This section looks for the strain along [0001] under uniaxial stress that gives Mg3Zn2O5 (R-3m) a minimum direct gap of 1.97 eV, within 0.01 eV. All runs use LDA in CP2K. Atomic positions and cells were relaxed beforehand with PBE. Calculations are available only at -1.5, 0, +1.5 and +3 %.

The starting point is 0 %. There the value is 2.06 eV. The target is lower than this. To learn which way to go, a second run is made at +1.5 %. It yields 1.97 eV. The target of 1.97 eV is reached within the tolerance. The search ends after two runs.